Selection among crystals that contain germanium by density

We search 11 crystals that contain germanium for a density of 6.07 g/cm³, allowing a tolerance of 0.20 g/cm³. Each candidate is treated individually with CP2K at the LDA level.

For every candidate, the mean atomic mass is available beforehand and is summarized in the table.

| candidate | structure | mean atomic mass (u) |
|---|---|---|
| Ge2BiSbTeSe4 | Cm | 102.16 |
| SiGe | I-4m2 | 50.36 |
| V3Ge | Pm-3n | 56.36 |
| Ge5SnC6 | P31m | 46.16 |
| Zr2Ti2Si3Ge | Pm | 54.38 |
| Si3Ge | P2/m | 39.22 |
| Si3Ge2CN8 | Pm | 25.26 |
| Si6GeSn | Pm | 44.98 |
| Zr3GeSn2 | Cm | 97.29 |
| Ge7SnC4 | Cm | 56.26 |
| GaGeSnSb3Te8 | Pm | 117.65 |

The choice of the next candidate is informed by earlier results for crystals that contain germanium, in which the density tends to be higher where the mean atomic mass is higher. The search starts with Zr3GeSn2, which gives 7.78 g/cm³. With the result too high, V3Ge is selected for its lower mean atomic mass (56.36 u). Its calculated value is 7.40 g/cm³. This result is too high, so a crystal with a lower mean atomic mass is chosen next: Si3Ge2CN8, with a mean atomic mass of 25.26 u. It gives 4.18 g/cm³. Drawing a straight line through the last two points, the target corresponds to a mean atomic mass near 43.51 u. Of those left, Si6GeSn is closest at 44.98 u, and its result is 3.51 g/cm³. The result for Si6GeSn moved away from the target, contrary to the rule of thumb, indicating that the mean atomic mass is not the only factor. The search continues. With the result too low, Ge7SnC4 is selected for its higher mean atomic mass (56.26 u). Its calculated value is 6.10 g/cm³. Accordingly, this is the crystal in question, and the search ends here.